To find out which biaxial strain in the (001) plane gives HC5SIO (P2_1/c) a volume per atom of 17.082 Å³, within 0.030 Å³, we carry out a series of HSE06+D3 calculations in VASP. Calculations are available only at the following settings: -0.8, 0, +0.8 and +1.6 %.

At 0 %, the first run gives 17.260 Å³. The value so far is too high. Since stretching a crystal usually gives it more volume, the next setting to try is -0.8 %, which gives 17.069 Å³. This is within the tolerance, so the search ends here after two runs.